# Searching crystals that contain silicon for a target band gap

This section searches 13 crystals that contain silicon for a band gap of 5.0 eV, with a tolerance of 0.2 eV. Each candidate is calculated in turn with HSE06@PBE using GPAW. Structural relaxation preceded these calculations and was performed with PBEsol.

The mean atomic mass of each candidate is already known and is listed below.

| candidate | mean atomic mass (u) |
|---|---|
| MgAg2SiSe4 (I-4) | 73.00 |
| YTaSi2O8 (I-4m2) | 37.83 |
| SiGe (wurtzite) | 50.36 |
| Cd4SiS6 (Cc) | 60.92 |
| Si7Sn5 (Cm) | 65.85 |
| Mg3SiGe2N6 (P31m) | 27.53 |
| NaAlSi2O6 (C2/c) | 20.21 |
| Zn4SiGeO8 (I-4) | 35.02 |
| Si3SnO8 (P3m1) | 27.58 |
| Ba2AlGaSi2H2 (Cm) | 53.69 |
| BaSiO3 (Amm2) | 42.68 |
| Zn2SiGeN4 (P2_1) | 35.94 |
| SrSiN2 (P2_1/c) | 35.93 |

Among crystals that contain silicon, a higher mean atomic mass mostly goes with a smaller value of band gap, according to earlier results. The search makes use of this.

Starting with Si7Sn5, the band gap is found to be 0.7 eV.

To raise the value, the next candidate is Zn4SiGeO8, with a lower mean atomic mass of 35.02 u. Its result is 4.3 eV.

From a linear estimate, the target corresponds to a mean atomic mass of about 29.03 u. The search continues with Si3SnO8, whose mean atomic mass of 27.58 u is nearest, and obtains 5.1 eV.

This is the crystal that was looked for, and the search ends.